Finding a crystal with a chosen shear modulus among crystals of space group Pm

Question: which of 8 crystals of space group Pm has a shear modulus of 90.7 GPa, within 2.0 GPa? The shear modulus is calculated one candidate at a time with MACE-MPA-0 in MACE. Earlier calculations give the volume per atom of each candidate:

| candidate | volume per atom (Å³) |
|---|---|
| Ga3InSbAs2P | 25.99 |
| Al2Ni2Cu3Ag3 | 14.26 |
| Nb7NiSi8 | 14.97 |
| Fe6Ni2As3P | 12.22 |
| Mn2Rh2SbAs3 | 16.44 |
| Co6Ni2Si3Ge | 10.91 |
| Ni6PtIrSi8 | 12.84 |
| TaNbC2 | 12.28 |

Earlier results for crystals of space group Pm show that those with a larger volume per atom mostly have a lower shear modulus. This guides the choice of the next candidate.

The search starts at Fe6Ni2As3P, which gives a shear modulus of 42.2 GPa. Below target. Next is Co6Ni2Si3Ge, with a smaller volume per atom of 10.91 Å³: 89.6 GPa. This crystal matches the target within the tolerance, which ends the search after two runs.